**Setting the strain normal to the plane of InSb (wurtzite) by varying the biaxial strain in the (0001) plane**

In this section I look for the biaxial strain in the (0001) plane that brings the strain normal to the plane of InSb (wurtzite) to -0.78 %, within 0.08 %, with calculations done in GPAW at the PBE level. Only the settings -1.6, -0.8, +0.8 and +1.6 % were available for the runs.

A first run was made at -1.6 % and gave 0.81 %. It is known that a crystal that is stretched in a plane usually gets thinner across it. As the current value was too high, this pointed towards -0.8 %, and that run returned 0.40 %. A linear estimate from the last two runs puts the target near +1.50 %, so I chose the nearest available setting, +1.6 %, where the result is -0.77 %. Since this result lies within the tolerance, the search was complete after three runs.